### Setting biaxial strain in the (001) plane for a target density in Al6CoNi5 (P2/m)

Which biaxial strain in the (001) plane gives Al6CoNi5 (P2/m) a density of 5.99 g/cm³? The tolerance is 0.01 g/cm³. Runs with PBE in VASP settle this. Only the settings -2.4, -1.6, -0.8 and 0 % are available for runs.

Starting at 0 % gives a value of 5.92 g/cm³.

The value so far is too low. It is known that stretching a crystal usually lowers its density. The next setting is chosen on the side this points to. That setting is -0.8 %. It gives 5.95 g/cm³.

The last two runs define a straight line. It meets the target at about -1.87 %. At -1.6 %, the nearest setting, the value is 5.99 g/cm³.

The result at -1.6 % is 5.99 g/cm³. This satisfies the target of 5.99 g/cm³. The search took three runs.

The runs are summarized below. The rows follow the sequence of calculations.

| strain (%) | density (g/cm³) |
|---|---|
| 0 | 5.92 |
| -0.8 | 5.95 |
| -1.6 | 5.99 |